This search looks for a crystal among 11 crystals of two elements whose density comes to 8.0 g/cm³, to within 0.4 g/cm³. Each is calculated in turn with PBE in the unnamed plane-wave code. The table lists the known mean atomic mass of each candidate.

| candidate | mean atomic mass (u) |
|---|---|
| Ag2Sb3 (P-3m1) | 116 |
| Bi4Te (P6/mmm) | 193 |
| SiPb (rock salt) | 118 |
| Ca4Zn3 (P6/mmm) | 51 |
| SiC7 (P1) | 14 |
| TaBe (Fd-3m) | 95 |
| Hf7Cl (P-6m2) | 161 |
| Cu3P2 (R-3m) | 51 |
| TiNi (WC type) | 53 |
| Hf5H2 (P6_3/mmc) | 128 |
| Ba2Cu (P6/mmm) | 113 |

Earlier results on crystals of two elements show a trend: where mean atomic mass is higher, density is mostly higher. Candidates are chosen with this in mind.

Starting point Ba2Cu, result 5.4 g/cm³. This lies below the target. A crystal with a higher mean atomic mass is tried next: Hf7Cl, at 161 u. The result is 12.3 g/cm³. Linear estimate: mean atomic mass near 131 u. Hf5H2, at 128 u, is nearest among those left and gives 12.5 g/cm³. Hf5H2 moves away from the target despite its mean atomic mass. The rule of thumb is only rough. Result too high. Next candidate Ag2Sb3, mean atomic mass 116 u, lower than before. Result 7.5 g/cm³. From a linear estimate, the target lies at a mean atomic mass of about 117 u. SiPb has 118 u and yields 7.8 g/cm³. Match found after five runs: this is the crystal that was sought.